The question here is the biaxial strain in the (0001) plane at which the strain normal to the plane of Ga4In4Se7S (P3m1) comes to -0.91 %, within 0.09 %. It is answered by calculations with PBE+D3(BJ) in GPAW. Calculations can be done at -1.5, -0.75, +0.75 and +1.5 % and at no other setting.

The search begins at +0.75 %, with a result of -0.46 %. It is known that a crystal that is stretched in a plane usually gets thinner across it. With the current value too high, the search continues at +1.5 %, which yields -0.93 %. This is within the tolerance, and the search ends. Between the runs, an interpolation gives about +1.468 % as the setting for exactly -0.91 %.